Memo: bulk modulus requirement and candidate selection among crystals that contain silicon

Question: which of 11 crystals that contain silicon has a bulk modulus of 229.21 GPa, within 5.00 GPa? The bulk modulus is calculated for one candidate at a time with PBE in the unnamed plane-wave code. From earlier calculations, the volume per atom of each candidate is:

```
candidate,structure,volume per atom (Å³)
Si2B13,R-3m,9.04
SiGe2Sn3C6,Cm,14.01
Ta4Si3C,Pm-3m,15.63
ZrSiO4,Cmmm,10.54
LiY2Si2,P4/mbm,21.41
Si2N2O,Cmc2_1,12.18
Mg2ZnSi3N6,P31m,10.96
HfSi2SnO8,I-4m2,11.06
PdPt5Si3,C2,15.77
ZnSiP2,I-42d,19.34
ZrHfSi2O8,I-4m2,11.13
```

Earlier results for crystals that contain silicon show that those with a larger volume per atom mostly have a lower bulk modulus. This guides the choice of candidates.

First up is Ta4Si3C, at 182.45 GPa. Next, Si2N2O, picked for its smaller volume per atom of 12.18 Å³ because the last value was too low. It returns 131.19 GPa. The result for Si2N2O moved away from the target, against the rule of thumb, so volume per atom is not all that counts. The search continues. With the result too low, the search moves to ZrSiO4, whose volume per atom is 10.54 Å³, a smaller value. It yields 230.67 GPa. Target of 229.21 GPa met. This crystal is the one the search was after.